I search for the strain along [110] under uniaxial stress that gives Ba2HfTiO6 (P4/mmm) a transverse strain of -0.11 %, within 0.02 %. The runs use PBEsol in VASP. The available runs cover -1, -0.5, +0.5 and +1 %, with nothing in between.

The first run, at -0.5 %, gives 0.12 %. The value so far is too high. Since a crystal that is stretched in one direction usually shrinks across it, I move to +1 %, which gives -0.24 %. From the last two runs, a linear estimate gives about +0.46 %. The nearest available setting is +0.5 %, and there I get -0.12 %. It falls within the tolerance, which ends the search after three runs.

I put all the runs described so far into the following table, in the order I made them.

| strain (%) | transverse strain (%) |
|---|---|
| -0.5 | 0.12 |
| 1 | -0.24 |
| 0.5 | -0.12 |